**Finding a crystal with a target ionisation energy among films with (10-10) faces**

Among 8 films with (10-10) faces, we look for an ionisation energy of 4.920 eV within 0.040 eV, calculating one candidate after another with PBE in GPAW 26.7.0. Structures used here come from earlier relaxations with PBEsol.

Known values of the band gap, from earlier calculations, are as follows:

| candidate | crystal structure | film | band gap (eV) |
|---|---|---|---|
| GaN(10-10) | wurtzite | 11.0 Å | 1.7 |
| Zn2TeSe(10-10) | – | 7 Å, Se at the surface | 2.0 |
| ZnSe(10-10) | wurtzite | 10.4 Å | 1.8 |
| Sr2MgH6(10-10) | P-3m1 | 4.7 Å | 1.2 |
| Al5GaSeC3S2(10-10) | – | 10 Å, Ga at the surface | 1.5 |
| Ga4InN5(10-10) | – | 14 Å, In at the surface | 0.6 |
| Ga3As2P(10-10) | P6_3mc | 10.2 Å | 1.0 |
| SiC(10-10) | P6_3mc | 5.3 Å, H-capped | 3.2 |

Earlier results for films with (10-10) faces show that those with a larger band gap mostly have a higher ionisation energy. This guides the choice of candidates. We begin with Sr2MgH6(10-10), which gives 2.454 eV. This is too low, so the next candidate has a larger band gap: Zn2TeSe(10-10), with 2.0 eV. It gives 5.723 eV. A straight line through the last two results puts the target at a band gap of about 1.8 eV. Of the remaining candidates, ZnSe(10-10) comes nearest (1.8 eV), and it gives 5.651 eV. The result exceeds the target. We move to a smaller band gap and take Al5GaSeC3S2(10-10) (1.5 eV), which yields 4.932 eV. This is within the tolerance, so this crystal is the one sought.